A mean nearest-neighbour distance of 2.268 Å, within 0.001 Å, was sought for TaBrN (P3m1) by varying the pressure. All runs were performed with PBE+D3(BJ) in VASP. No settings other than 0, 1.5, 3 and 4.5 GPa can be used in the calculations.

The calculation at 0 GPa, the first of the series, gave 2.271 Å.

The result up to this point was too high. This, together with the fact that pressure usually brings the atoms closer together, led to 1.5 GPa being calculated next, and 2.266 Å was obtained. Between 0 GPa and 1.5 GPa, two neighbouring settings, the target of 2.268 Å is passed, but neither result lies within the tolerance. The nearer one belongs to 1.5 GPa and amounts to 2.266 Å. On a straight line between the two, the target would be reached at about 0.9 GPa.